I want to find, among 10 films with (110) faces, one with an ionisation energy of 4.624 eV, within 0.070 eV. I compute the candidates one after another with WC in SIESTA 5.4.2. Before these calculations, I had relaxed the crystal structures with PBE.

Earlier calculations give the following band gap for the candidates.

```
candidate        crystal structure                    film  band gap (eV)
Y2Si2SO6(110)                    –  11 Å, S at the surface          4.175
SnC(110)               zinc blende         5.4 Å, H-capped          2.315
Ba2ZnMoO6(110)               Fm-3m                  11.6 Å          1.887
SiGe(110)              zinc blende        15.9 Å, H-capped          0.900
HfSnS4(110)                 I4_1/a                   8.8 Å          0.909
HfTiNi2Sn2(110)             Pmn2_1                   3.8 Å          0.159
CaMgGe(110)           half-Heusler                  19.2 Å          0.751
SiGeSn2(110)                  Imm2         4.1 Å, H-capped          2.396
AlP(110)               zinc blende                   5.8 Å          0.319
PbSe(110)                rock salt                  13.2 Å          0.931
```

For films with (110) faces, earlier results show the band gap and the ionisation energy mostly rising together: a larger band gap, a higher ionisation energy. I choose the candidates with this in mind.

Run 1: Ba2ZnMoO6(110), with an ionisation energy of 5.312 eV.

Too high. The next candidate has a smaller band gap: PbSe(110) (0.931 eV). The result is 4.612 eV.

This is the crystal sought. The search is complete.